At which biaxial strain in the (010) plane does the volume per atom of TaCu3As2I2 (Cmm2) come to 25.11 Å³, within 0.04 Å³? I tried to answer this with PET-MAD-S 1.6 calculations in UPET. Only the following settings could be computed: -1.5, -0.75, 0, +0.75 and +1.5 %.

I started at 0 % and got 25.34 Å³.
So far the value was too high. It is well established that stretching a crystal usually gives it more volume, so the next setting to try was -0.75 %, and it gave 25.11 Å³.
That result lies within the tolerance, so two runs were all it took.